For 13 bismuth-doped crystals that contain selenium, the aim was to find one with a change in volume per atom of 1.3 %, within 0.1 %. The change in volume per atom was obtained one candidate at a time, with r2SCAN in VASP. From earlier calculations, the following values of distance to the site's neighbours are available for the candidates:

| candidate | crystal structure | defect | mean distance to neighbours (Å) |
|---|---|---|---|
| Cd4TeSe3 | P4/mmm | Bi-doped, cell of 32 atoms | 2.9663 |
| Cd4Hg2SeS5 | P3m1 | Bi-doped, cell of 36 atoms | 2.8060 |
| Sn4Se3S5 | R3m | Bi-doped, cell of 24 atoms | 2.7978 |
| Ge2TeSe | R3m | Bi-doped, cell of 28 atoms | 2.9948 |
| Ga4CdSb4Se | R3m | Bi-doped, cell of 40 atoms | 2.7598 |
| Mg2SeS | P3m1 | Bi-doped, cell of 32 atoms | 2.7865 |
| Zn2SeS | R3m | Bi-doped, cell of 32 atoms | 2.6176 |
| MgCu3Se2S2 | P3m1 | Bi-doped, cell of 32 atoms | 2.6408 |
| MgCdHg2Se4 | Pmm2 | Bi-doped, cell of 32 atoms | 2.8153 |
| Cu2ZnSnSe4 | I-4 | Bi-doped, cell of 32 atoms | 2.7590 |
| Al2CdSe4 | I-4 | Bi-doped, cell of 35 atoms | 2.8880 |
| PbSe | rock salt | Bi-doped, cell of 32 atoms | 3.0202 |
| Mg2Cd2Te3Se | R3m | Bi-doped, cell of 32 atoms | 2.8484 |

Earlier results for bismuth-doped crystals that contain selenium show that those with a larger distance to the site's neighbours mostly have a smaller change in volume per atom, and this was used to guide the choice of candidates.

The search was started with Bi-doped PbSe, which gave -0.3 %.

Too low a result was obtained, and the next candidate, Bi-doped Mg2Cd2Te3Se, was picked for its smaller distance to the site's neighbours of 2.8484 Å. Its result is 0.3 %.

To bring the result up, Bi-doped Cu2ZnSnSe4 was taken next, as its distance to the site's neighbours of 2.7590 Å is smaller. It gave 1.3 %.

The target of 1.3 % is met within the tolerance, so this crystal is the one that was sought.